For ReMo3SeS7 (P3m1), the biaxial strain in the (0001) plane was sought at which the density equalled 6.35 g/cm³ to within 0.02 g/cm³. All runs used PBE+D3(BJ) in GPAW 26.7.0. Runs were possible only at -2, -1, 0, +1 and +2 %.

The first run, at 0 %, gave 6.17 g/cm³.

Because stretching a crystal usually lowers its density, and because the value so far was too low, the search continued with −2 %. This run gave 6.35 g/cm³. The tolerance was met, and the search ended here.